Target: an in-plane stress of 3.4 GPa ± 0.4 GPa for SnSiO4 (Pmn2_1). Setting varied: biaxial strain in the (001) plane. Method: vdW-DF-C09, run in SIESTA. Only the settings -1, -0.5, +0.5 and +1 % are available for runs.

At −0.5 % the first run gives −1.9 GPa.
The result so far is too low. As more stretching needs more tensile stress, the search moves to +0.5 %, which yields 1.8 GPa.
The last two runs give a linear estimate of about +0.93 %. At +1 %, the nearest available setting, the result is 3.5 GPa.
This matches the target of 3.4 GPa within the tolerance, so the search ends after three runs.